## Pt4Bi7Sb (R3): adjusting biaxial strain in the (0001) plane to reach a given in-plane stress

The question is which biaxial strain in the (0001) plane gives Pt4Bi7Sb (R3) an in-plane stress of 0.61 GPa, allowing a deviation of 0.10 GPa. I answer it with UPET 0.3.1, at the PET-OMat-S level. I can only run calculations at the following settings: -1.6, -0.8, +0.8 and +1.6 %.

Beginning with -0.8 %, I get -0.77 GPa. Because more stretching needs more tensile stress, a value that is too low tells me which side to search. I choose +1.6 % and obtain 1.24 GPa.

A straight line through the last two runs reaches the target at about +0.85 %. The nearest setting available is +0.8 %, which gives 0.65 GPa. This meets the target of 0.61 GPa within the tolerance, so no further run is needed.

The table below gathers every run from this entry, in the order I carried them out.

| strain (%) | in-plane stress (GPa) |
|---|---|
| -0.8 | -0.77 |
| 1.6 | 1.24 |
| 0.8 | 0.65 |